We seek the biaxial strain in the (001) plane at which Mg2ZnCdTe4 (Cm) has a minimum direct gap of 1.16 eV, to within 0.01 eV. The minimum direct gap is calculated with PBEsol using VASP 6.6.1. Consider only -1.5, 0, +1.5 and +3 %, since runs at any other setting are not possible here.

At -1.5 %, the calculation yields 1.39 eV. The first value is too high, and it was obtained at an end of the range. Only one direction is left. Setting +1.5 % gives 1.29 eV. The value moved toward the target but did not reach it, so we continue to +3 %. The result is 1.15 eV. The value is accepted. In total, three runs were made. An interpolation between the calculated points places an exact 1.16 eV at roughly +2.89 %.